**C (diamond): finding the biaxial strain in the (001) plane that gives the wanted minimum optical phonon frequency**

Goal: a minimum optical phonon frequency of 1266 cm⁻¹ for C (diamond), within 4 cm⁻¹, by adjusting the biaxial strain in the (001) plane. Calculations: PBEsol, VASP 6.6.1. I have -1.6, -0.8, +0.8 and +1.6 % to choose from when setting up runs, and nothing in between.

I began with -0.8 % and got 1320 cm⁻¹. That is too high, and one run does not show which way to go, so I tried -1.6 %. It gives 1335 cm⁻¹.

Drawing a straight line through the last two results puts the target near +2.08 %. So next is +1.6 %, giving 1265 cm⁻¹. This lies within the tolerance, which ends the search after three runs.